Using PET-MAD-S 1.6 in UPET, I searched for the biaxial strain in the (10-10) plane at which the calculated density of Al2PN (P3m1) equals 2.772 g/cm³ to within 0.008 g/cm³. Calculations can be carried out only at the following settings: -1.2, 0, +1.2 and +2.4 %.

I began at +2.4 % and obtained 2.672 g/cm³.
Given that stretching a crystal usually lowers its density, and that the value so far was too low, the appropriate next setting was 0 %. At this setting I found 2.757 g/cm³.
The result approached the target but did not reach it. Going on to -1.2 % gave 2.799 g/cm³.
For the adjacent settings -1.2 % and 0 %, the results enclose 2.772 g/cm³ but remain outside the tolerance. I found the closest agreement for 0 %, with 2.757 g/cm³. Linear interpolation between -1.2 % and 0 % suggests that the target corresponds to about -0.4 %.